The aim is to find the biaxial strain in the (001) plane at which NaBr (rock salt) has a band gap of 4.054 eV, to within 0.007 eV. I use PBE in Quantum ESPRESSO 7.5. The settings I can compute are limited to -1.2, 0, +1.2 and +2.4 %.

My first run is at +1.2 %. It gives 4.002 eV. The value is below the target. To find the direction, I run a second point at 0 %, which gives 4.056 eV. It matches the target of 4.054 eV within the tolerance. Search complete.